**Exercise: matching a maximum zone-centre phonon frequency without LO shift within a set of crystals of space group Pn-3m**

We are given 8 crystals of space group Pn-3m and need one with a maximum zone-centre phonon frequency without LO shift of 380.47 cm⁻¹, to within 10.00 cm⁻¹. Candidates are calculated one by one using PBEsol in Quantum ESPRESSO.

Before starting, we collect the volume per atom of each candidate from earlier calculations in a table.

| candidate | volume per atom (Å³) |
|---|---|
| Li2O | 11.809 |
| Ag2O | 17.471 |
| Au2S | 24.015 |
| Ag2S | 25.259 |
| Hg2S | 35.237 |
| Mg3P2 | 21.401 |
| Na2O | 20.970 |
| In2O | 20.988 |

Among crystals of space group Pn-3m, earlier results show that the maximum zone-centre phonon frequency without LO shift is mostly lower where the volume per atom is larger. This rule guides the search. To start, we take Hg2S, which gives 174.47 cm⁻¹. As the value falls short of the target, the next candidate should have a smaller volume per atom. This is Au2S, at 24.015 Å³, which gives 410.23 cm⁻¹. The last two results, joined by a straight line, point to a volume per atom of about 25.432 Å³. Nearest among those left is Ag2S (25.259 Å³), which yields 380.48 cm⁻¹. With this crystal the search ends after three runs.